## Search among crystals of space group R-3m for a given band gap

We screen 14 crystals of space group R-3m for a band gap of 1.58 eV, within 0.10 eV, calculating one candidate after another with AM05 in VASP 6.6.1. All structures had been relaxed with PBE before these calculations. For all candidates, the mean atomic mass is known beforehand:

| candidate | mean atomic mass (u) |
|---|---|
| Sc4GaN5 | 32.0 |
| Si3Ge3N8 | 29.6 |
| ScInN2 | 46.9 |
| Ni3Cu3Sn2 | 75.5 |
| GeSn | 95.7 |
| NbMoN2 | 54.2 |
| Co3RuSi8 | 41.9 |
| Sc3In2N5 | 43.5 |
| LiScF4 | 21.3 |
| Ga3In2N5 | 50.9 |
| Ta2Nb3N5 | 71.1 |
| Li2ICl | 44.1 |
| ZrSn3S8 | 58.7 |
| TaMoN2 | 76.2 |

For crystals of space group R-3m, earlier results show that a higher mean atomic mass mostly goes with a smaller band gap, and the choice of candidates follows this.

The first candidate is Ta2Nb3N5, with a band gap of 0.00 eV. Too low, so we move to a lower mean atomic mass: Ga3In2N5, with 50.9 u, gives 0.28 eV. The result is too low. Next is Si3Ge3N8, whose mean atomic mass is lower (29.6 u), giving 1.58 eV. This is within tolerance of the target, 1.58 eV, so this crystal is the one sought. The search took three runs.